**A screen of crystals of space group P3m1 for a chosen density**

Using PET-OMat-S in UPET 0.3.1, the density was computed candidate by candidate to find, among 12 crystals of space group P3m1, one at 3.08 g/cm³ within 0.30 g/cm³.

Each candidate is listed below together with its known mean atomic mass.

```
candidate,mean atomic mass (u)
Zn3HgSeS3,71.5
Cd6Te3Se2S,103.9
Au3PdSn,163.2
Mg3HgS4,50.2
MgCd5S6,64.9
SiGe3Pb2,110.1
K2Ge2CS,44.6
Hf8Al2C3N3,97.5
CdAg2Au,131.3
Al2InP3,43.6
Al5Ga5C6N2,32.4
Zn2HgTe3,119.0
```

The selection relied on a trend observed earlier for crystals of space group P3m1: where the mean atomic mass was higher, the density was mostly higher as well.

The calculation for Zn3HgSeS3, the first candidate, yielded 5.24 g/cm³.

This result was too high, so a crystal with a lower mean atomic mass was taken next: K2Ge2CS, with 44.6 u, gave 3.47 g/cm³.

A linear estimate based on the last two results gave a mean atomic mass of about 38.7 u. The candidate Al2InP3, with 43.6 u, was closest and resulted in 3.21 g/cm³.

This value fell within the tolerance, so the crystal was accepted and the search was concluded.